# Picking a crystal by ionisation energy from among films with (11-20) faces

The question here is which of 17 films with (11-20) faces has an ionisation energy of 4.85 eV, within 0.07 eV. We calculate the ionisation energy one candidate at a time with PW91 in SIESTA.

Here is the band gap for each candidate, known from earlier calculations:

| candidate | crystal structure | film | band gap (eV) |
|---|---|---|---|
| Mg2TeSe(11-20) | – | 9 Å, Se at the surface | 2.7 |
| In2PN(11-20) | P3m1 | 3.9 Å | 1.6 |
| Al2PN(11-20) | R3m | 3.4 Å | 2.7 |
| LaCuNCl(11-20) | R3m | 8.0 Å | 1.9 |
| SiGe2Pb3(11-20) | P3m1 | 4.5 Å | 0.4 |
| Mg2TeS(11-20) | – | 9 Å, S at the surface | 2.8 |
| MgZnO2(11-20) | R-3m | 6.0 Å | 1.1 |
| MgZnSe2(11-20) | – | 8 Å, Se at the surface | 2.3 |
| CdHgTeSe(11-20) | R3m | 6.8 Å | 1.3 |
| GaInN2(11-20) | – | 8 Å, In at the surface | 0.8 |
| Cd2SeS(11-20) | R-3m | 4.0 Å | 1.2 |
| CuCl(11-20) | wurtzite | 5.7 Å | 2.2 |
| Al2Ga5In3N10(11-20) | – | 8 Å, Al at the surface | 1.1 |
| Si(11-20) | P6_3/mmc | 9.5 Å, H-capped | 1.4 |
| MgSe(11-20) | wurtzite | 8.4 Å | 2.9 |
| MgTe(11-20) | wurtzite | 16.0 Å | 2.6 |
| ZnCdTe2(11-20) | R3m | 4.5 Å | 2.3 |

Among films with (11-20) faces, earlier results show that a larger band gap mostly comes with a higher ionisation energy. This guides which candidate we try next. Our first choice is Mg2TeS(11-20), and we get 5.98 eV. The result exceeds the target. The next choice, In2PN(11-20), has a smaller band gap of 1.6 eV and gives 5.36 eV. A straight line through the last two results puts the target at a band gap of about 0.6 eV. Of the crystals left, SiGe2Pb3(11-20) comes closest with 0.4 eV, and it gives 4.33 eV. With the value below the target, MgZnO2(11-20) is tried next for its larger band gap of 1.1 eV. The result is 4.60 eV. As the result falls short of the target, Si(11-20), with a larger band gap of 1.4 eV, is calculated next and gives 4.89 eV. That settles it: this is the crystal we were looking for, found after five runs.